Progress on adjusting biaxial strain in the (010) plane to bring the mean nearest-neighbour distance of Ge2TeSe (Cm) to a target value

We want to find the biaxial strain in the (010) plane at which the mean nearest-neighbour distance of Ge2TeSe (Cm) comes to 2.676 Å, to within 0.001 Å, using r2SCAN calculations in VASP. The available settings are -2, -1, 0, +1 and +2 %, and any answer must come from this list.

The search begins at 0 %, with a result of 2.667 Å. Our current value was too low. Physics helps here: stretching a crystal usually moves its atoms apart. That fixes the side of the next setting, +2 %, and the run there gave 2.676 Å. That result falls inside the tolerance, and the search ends after two runs.